Among 9 crystals that contain silver, we look for a minimum optical phonon frequency of 56.8 cm⁻¹ within 4.0 cm⁻¹, running WC calculations in SIESTA 5.4.2 for one candidate at a time.

The table shows the bulk modulus of every candidate, taken from earlier calculations.

```json
[
  {"candidate": "Ag3Sn", "structure": "Cu3Au type", "bulk modulus (GPa)": 101.83},
  {"candidate": "CuAg3", "structure": "Cu3Au type", "bulk modulus (GPa)": 130.10},
  {"candidate": "Li2AgF3", "structure": "P6_3/mcm", "bulk modulus (GPa)": 67.65},
  {"candidate": "LiAg2Br3", "structure": "Cmmm", "bulk modulus (GPa)": 42.86},
  {"candidate": "Ag3Bi", "structure": "Cu3Au type", "bulk modulus (GPa)": 91.71},
  {"candidate": "AgAuSn3", "structure": "C2", "bulk modulus (GPa)": 55.92},
  {"candidate": "ZnAg3", "structure": "Cu3Au type", "bulk modulus (GPa)": 118.62},
  {"candidate": "Al2NiAg", "structure": "R-3m", "bulk modulus (GPa)": 128.56},
  {"candidate": "LiAgSnSb2", "structure": "P-4m2", "bulk modulus (GPa)": 47.75}
]
```

The search relies on earlier results for crystals that contain silver, in which a higher bulk modulus mostly comes with a higher minimum optical phonon frequency.

The search begins with AgAuSn3. Its minimum optical phonon frequency is 10.4 cm⁻¹.

To bring the value up, we take Ag3Bi, a crystal with a higher bulk modulus of 91.71 GPa. The result is 75.9 cm⁻¹.

The last value lies above the target, so the next candidate needs a lower bulk modulus. We choose Li2AgF3 (67.65 GPa), which gives 59.5 cm⁻¹.

The result identifies this crystal as the one sought, which completes the search.